This section searches 15 crystals that contain palladium for one whose Young's modulus is 159.1 GPa, within 6.0 GPa. Each candidate is calculated separately with SevenNet-l3i5 in SevenNet 0.13.0.

The table below lists the formation energy of each candidate as obtained in earlier calculations.

| candidate | structure | formation energy (eV/atom) |
|---|---|---|
| NiPdGe | P6_3/mmc | -0.3791 |
| Fe3Co3Ni4Pd2 | Cm | 0.1145 |
| TiPd4Ge | P-6m2 | -0.5549 |
| Co2Pd2Si3Ge | Pm | -0.4824 |
| FeNiPdPt | Pmmm | -0.1415 |
| La3Pd2 | R-3 | -0.6742 |
| Ni9PdPt2 | P4/mmm | -0.0539 |
| NiPd | Imma | 0.0461 |
| MgZnPd | Imma | -0.5525 |
| Ag3Pd3Sn2 | Pmm2 | -0.2869 |
| Au3Pd3Sn2 | Pmm2 | -0.2795 |
| TiV3Pd4Si4 | Pm | -0.5906 |
| CoNiCuPd | Pmm2 | -0.0018 |
| Cu3Pd3Sn2 | Pmm2 | -0.2925 |
| Co2NiPd3Si3 | Pm | -0.5639 |

Earlier results for crystals that contain palladium show that a higher formation energy mostly goes with a higher Young's modulus. This tendency guided the choice of candidates.

For the first candidate, Co2Pd2Si3Ge, the Young's modulus comes out as 110.2 GPa.

This result is too low, so a crystal with a higher formation energy is taken next: Ag3Pd3Sn2, with -0.2869 eV/atom. It gives 67.6 GPa.

For Ag3Pd3Sn2, the value departs from the target against the expected trend. This shows that other factors besides the formation energy play a part. The search continues. To raise the result, a candidate with a higher formation energy is selected: Fe3Co3Ni4Pd2 (0.1145 eV/atom), giving 193.2 GPa.

From the last two results, a linear estimate gives a formation energy of roughly 0.0055 eV/atom. The nearest remaining candidate, CoNiCuPd, has -0.0018 eV/atom and gives 161.3 GPa.

Its value lies within the tolerance, and it is thus the crystal sought.